# Tuning the mean nearest-neighbour distance of WMo2 (CdI2 type) by thickness of a film with (0001) faces

Question: at which thickness of a film with (0001) faces does the mean nearest-neighbour distance of WMo2 (CdI2 type) come to 2.6327 Å, within 0.0050 Å? I answer it with r2SCAN calculations in GPAW 26.7.0. Runs are possible at 5.4, 8.2, 10.9 and 13.6 Å only.

First run, at 5.4 Å: 2.5262 Å. Since the first run sat at an extreme setting and gave too low a value, only one direction is left to search. The next run used 8.2 Å. It gave 2.5805 Å. Right direction, but not far enough. I go on to 10.9 Å. It gives 2.5963 Å. Right way, too small a step. I try 13.6 Å, which gives 2.6324 Å. That meets the target of 2.6327 Å, and I end the search.